Among 13 crystals of space group Cm, we look for one whose minimum direct gap is 1.153 eV, allowing 0.050 eV. Each candidate's minimum direct gap is calculated in turn using PBE+D3 in CP2K 2026.2.

For each candidate, the mean atomic mass is known in advance, as the following table shows.

| candidate | mean atomic mass (u) |
|---|---|
| Sn4SeS7 | 64.85 |
| Zn3CdHg2Te6 | 122.94 |
| AlGa3AsP3 | 50.50 |
| MgGe2PbN4 | 54.10 |
| AlGa2InSe6 | 75.51 |
| Zn2Cd2Te3S | 96.30 |
| Al2GaBAs4 | 54.27 |
| Cd2SbPS6 | 56.99 |
| MgZnO2 | 30.42 |
| AlGaInSb3 | 96.13 |
| BiSbSe3 | 113.53 |
| CuAg2TeS3I | 78.75 |
| InBi2SbS6 | 84.69 |

To decide which candidate to try, we rely on earlier results for crystals of space group Cm, in which those with a higher mean atomic mass mostly have a smaller minimum direct gap. For the first candidate, Al2GaBAs4, the calculation gives 0.684 eV. That is too low, so the next candidate should have a lower mean atomic mass: AlGa3AsP3, with 50.50 u, which gives 1.347 eV. The result is too high, so we pick MgGe2PbN4, which has a higher mean atomic mass of 54.10 u. Its calculation gives 1.158 eV. The search is thus finished after three runs, since this crystal is the one we set out to find.